Search among crystals that contain selenium for a given mean nearest-neighbour distance

Target: a mean nearest-neighbour distance of 2.7663 Å, within 0.0200 Å. Candidates: 12 crystals that contain selenium. Method: PBE+D4 in CP2K, one candidate at a time. Candidates and their known mean atomic mass:

| candidate | mean atomic mass (u) |
|---|---|
| CuSe (P4_2/mmc) | 71.3 |
| BiSb3Te2Se2S2 (Cm) | 105.2 |
| Zn2TeSe (P-4m2) | 84.3 |
| MgZnSe2 (R3m) | 61.9 |
| BiSbTe2Se (C2/m) | 133.0 |
| Zn3HgSe2S2 (P3m1) | 77.3 |
| Ga2TeSe (P-6m2) | 86.5 |
| InSe (P6_3/mmc) | 96.9 |
| Hg2TeSe (P-4m2) | 151.9 |
| As2Te2Se (C2/m) | 96.8 |
| Mg2SeS (P-4m2) | 39.9 |
| ZnIn2Se4 (spinel) | 87.3 |

The choice follows a trend seen in earlier results for crystals that contain selenium. When the mean atomic mass is higher, the mean nearest-neighbour distance is mostly larger too.

The search begins with BiSbTe2Se, which gives 3.0139 Å. This is too high. So a crystal with a lower mean atomic mass is next: Ga2TeSe, with 86.5 u. It gives 2.5121 Å. A straight line through the last two results puts the target at a mean atomic mass of about 110.1 u. Among those left, BiSb3Te2Se2S2 comes nearest (105.2 u). It gives 2.8381 Å. Linear estimate: a mean atomic mass of about 101.1 u. Nearest remaining candidate: InSe (96.9 u). Result: 2.6688 Å. After four runs, the search stopped without a hit. The expected range for the mean atomic mass is 96.9 u to 105.2 u. This follows from the results and the rule used to pick candidates. No untried candidate is inside this range. The best result was 2.8381 Å, for BiSb3Te2Se2S2.